The question for SiGe (R-3m) is at which strain along [11-20] under uniaxial stress its minimum direct gap reaches 0.94 eV, within 0.02 eV. We answer it with mBJ calculations in VASP. The geometries entering these calculations come from an earlier relaxation with PBEsol. It is worth keeping in mind that the runs are limited to a fixed set of settings, namely 0, +1, +2 and +3 %.

The first run, at 0 %, gives 1.08 eV. Since the first run, made at the end of the range, gave a value that was too high, every setting that could lower it lies on the same side. We take +2 % next and find 0.88 eV. A straight line through the last two runs reaches the target at about +1.4 %. The nearest setting available is +1 %, which gives 0.98 eV. The search therefore ends without a setting that reaches the target within the tolerance. The results for +1 % and +2 %, which sit next to each other in the range, bracket the target of 0.94 eV, but both lie outside the tolerance. The best we can report is +1 %, with 0.98 eV, and a linear interpolation places the target at roughly +1.4 %.